**Finding the strain along [100] under uniaxial stress that gives Si5Ge5SnC (Pm) the uniaxial stress we want**

We want the strain along [100] under uniaxial stress at which the uniaxial stress of Si5Ge5SnC (Pm) reaches 1.02 GPa, within 0.20 GPa, and we find it with PBEsol calculations in the unnamed plane-wave code. The settings we can actually compute are -2, -1, +1 and +2 %, and that is the full list.

The first run, at +2 %, gives 2.16 GPa.

Right now we are too high. Here the physics helps: more stretching needs more tensile stress. That points us to +1 %, which gives 1.06 GPa. This one lands close enough to 1.02 GPa, inside the tolerance, and the search ends.